We look for a crystal among 8 crystals that contain selenium whose effective hole mass is 0.268 mₑ, to within 0.010 mₑ. Each candidate is calculated in turn, using AM05 in SIESTA 5.4.2. The geometries used here come from an earlier relaxation with r2SCAN. Earlier calculations give the band gap for every candidate. The following table lists them.

| candidate | band gap (eV) |
|---|---|
| ZnCd5Se3S3 (P3m1) | 0.84 |
| Cd5SeS4 (Cm) | 1.06 |
| Zn5TeSe4 (I-4m2) | 1.19 |
| Ca3SeS2 (P-3m1) | 2.14 |
| ZnCd5Te3Se3 (Cm) | 0.47 |
| Ba3SeS2 (P-3m1) | 2.28 |
| Sr3SeS2 (P-3m1) | 2.41 |
| Zn2Cd3Se2S3 (R3m) | 0.89 |

For crystals that contain selenium, earlier results link the band gap and the effective hole mass. Where the band gap is larger, the effective hole mass is mostly larger. This guides the selection.

The first candidate is Cd5SeS4. Its effective hole mass comes out as 0.293 mₑ.

The value is above the target. The next candidate needs a smaller band gap. ZnCd5Se3S3 has 0.84 eV and gives 0.268 mₑ.

This is the crystal that was looked for. No further candidates need to be checked.